## Finding the strain along [001] under uniaxial stress that gives LuVO4 (I4_1/amd) a target volume per atom

This search asks which strain along [001] under uniaxial stress gives LuVO4 (I4_1/amd) a volume per atom of 13.29 Å³, within 0.01 Å³. The calculations are done with PET-OMat-S in UPET 0.3.1. Runs can be done at 0, +1.5, +3 and +4.5 %, but not at any setting in between or beyond.

At 0 %, the first result is 13.05 Å³. The current result is too low. Given that stretching a crystal usually gives it more volume, the setting +3 % is the sensible next step, and it yields 13.21 Å³. From a straight line through the two latest results, the target should be reached at about +4.5 %. Running at +4.5 %, the nearest option, gives 13.29 Å³. That meets the target of 13.29 Å³. The search is complete after three runs.